The share of Hf replaced by Zr at which Hf4Ni7Ge6 (Im-3m) reaches a given lattice parameter a

Search for the share of Hf replaced by Zr that brings the lattice parameter a of Hf4Ni7Ge6 (Im-3m) to 7.9358 Å, within 0.0020 Å. The values are calculated with PBE in VASP. Only the following settings are available: 0, 25, 50, 75 and 100 %.

Start at 25 %. Result: 7.9254 Å.

A second run is needed to find the direction, since the value is too low. At 0 % it gives 7.9131 Å.

A straight line through the last two runs reaches the target at about 46 %. The nearest available setting is 50 %. It gives 7.9369 Å.

This lies within the tolerance. The search ends.

The runs described so far are listed below in order.

```
share replaced (%)   a (Å)
25                  7.9254
0                   7.9131
50                  7.9369
```